The net spin moment per atom across films that contain iron and the choice of a candidate

Which of 12 films that contain iron has a net spin moment per atom of 2.049 μB, to within 0.080 μB? To answer this, the net spin moment per atom is calculated candidate by candidate with PBE, using SIESTA. The structures used here were not relaxed in the present calculations but had previously been relaxed with PBEsol. The following table lists the density of states near the Fermi level of each candidate, as known from earlier calculations.

| candidate | crystal structure | film | DOS within 0.2 eV of the Fermi level (states/eV per atom) |
|---|---|---|---|
| MnFeP2(010) | Pmn2_1 | 15.5 Å | 0.71 |
| FeRu2Sn(110) | Heusler | 4.3 Å | 1.40 |
| MnFeCo2(010) | Imm2 | 6.0 Å | 1.03 |
| Fe2CoO3(001) | I4/mmm | 12.6 Å | 0.58 |
| Fe3Ni(111) | Cu3Au type | 10.0 Å | 1.19 |
| Fe3Pd(110) | Fm-3m | 8.3 Å | 0.90 |
| Fe2C(001) | Pnnm | 7.0 Å | 0.84 |
| FeCoB2(100) | Pmn2_1 | 9.0 Å | 0.58 |
| FeNi3B4(010) | Amm2 | 5.7 Å | 0.49 |
| FeNi3(111) | Cu3Au type | 6.0 Å | 0.88 |
| Fe3Sn(0001) | P6_3/mmc | 8.5 Å | 0.79 |
| Fe2Ni(10-11) | CdI2 type | 9.9 Å | 1.11 |

Since earlier results for films that contain iron show a larger net spin moment per atom mostly accompanying a higher density of states near the Fermi level, this relation serves as a guide in the search. The first candidate is FeNi3(111), for which the net spin moment per atom comes out as 1.252 μB. The result is below the target, so we continue with Fe3Ni(111), a candidate with a higher density of states near the Fermi level (1.19 states/eV per atom), and obtain 2.018 μB. This crystal thus meets the target within the tolerance, which concludes the search after two runs.